We want the lattice parameter b of GeSb2Te2Se2 (Imm2) to come to 6.064 Å, within 0.005 Å, by changing the pressure. Calculations with PET-MAD-S 1.6 in UPET 0.3.1 show when it does. Only the settings 0, 0.5, 1 and 2 GPa are available for runs.

The search begins at 0.5 GPa, which gives 6.040 Å. Because pressure usually shortens the lattice parameters, a value that is too low points to 0 GPa. That run gives 6.065 Å.

This meets the target within the tolerance, and the search ends. An interpolation between the runs puts exactly 6.064 Å at about 0.020 GPa.